# The share of Sb replaced by As at which AlGa2In2Sb5 (Cm) reaches the wanted mean nearest-neighbour distance

We looked for the share of Sb replaced by As that brings the mean nearest-neighbour distance of AlGa2In2Sb5 (Cm) to 2.57 Å, with a tolerance of 0.01 Å, using PBE in VASP 6.6.1. Our choice was restricted to the settings we could actually run, which were 0, 40, 60, 80 and 100 %.

At 80 %, the result is 2.54 Å.

Since this is too low and we do not yet know which way the value changes, we also ran 60 %, which gives 2.57 Å. We stopped here, since this result is within the tolerance. In total the search took two runs.